This search looks for the share of Al replaced by Ti that gives Al (fcc) a linear thermal expansion coefficient at 300 K of 17.6 ×10⁻⁶/K. The tolerance is 0.4 ×10⁻⁶/K. Each run uses PET-OMAD-S in UPET 0.3.1. The search is limited to 0, 25, 50 and 75 %. Runs cannot be made at any other setting.

The first run is at 50 %. It gives 10.0 ×10⁻⁶/K.
The result lies below the target. A second setting is needed to see the trend. At 0 %, the value is 17.5 ×10⁻⁶/K.
The target is met at 0 %, with 17.5 ×10⁻⁶/K. In all, two runs were made.